The aim is to find the thickness of a film with (110) faces at which the ionisation energy of SrCaPCl (P4/mmm) reaches 3.293 eV, to within 0.004 eV. This is determined from calculations with revPBE+D3(BJ) in CP2K 2026.2. The geometries come from an earlier relaxation with r2SCAN. Runs can be carried out at 6.1, 9.1, 12.1 and 15.2 Å, and nowhere in between.

The initial calculation, at 15.2 Å, returns 3.210 eV. With the first result too low at an end of the range, only one side of the settings was left to try. Setting 12.1 Å came next and yielded 3.284 eV. The last step went the right way but not far enough, so the next run is at 9.1 Å. It gives 3.295 eV. This lies within the tolerance, so the search ends here.